The question for HfO2 (Pnma) is which biaxial strain in the (100) plane gives a mean nearest-neighbour distance of 2.140 Å within 0.002 Å. Runs with PBE in VASP 6.6.1 settle it. Runs are possible only at -2.25, -1.5, -0.75 and 0 %, so the answer is limited to these settings.

The first run, at -1.5 %, gives 2.130 Å.
The current result is too low, and stretching a crystal usually moves its atoms apart. The search accordingly continues with 0 % and obtains 2.145 Å.
Drawing a straight line through the last two points gives about -0.50 %. The nearest setting we can use, -0.75 %, yields 2.137 Å.
No setting meets the tolerance. The target of 2.140 Å lies between the results for -0.75 % and 0 %, which are neighbouring settings, but neither is close enough. The nearer one is -0.75 %, with 2.137 Å. A straight line between the two results reaches the target at about -0.47 %.

The table below lists all runs described above, in the order in which they were made.

```
strain (%)  mean nearest-neighbour distance (Å)
-1.5                                      2.130
0                                         2.145
-0.75                                     2.137
```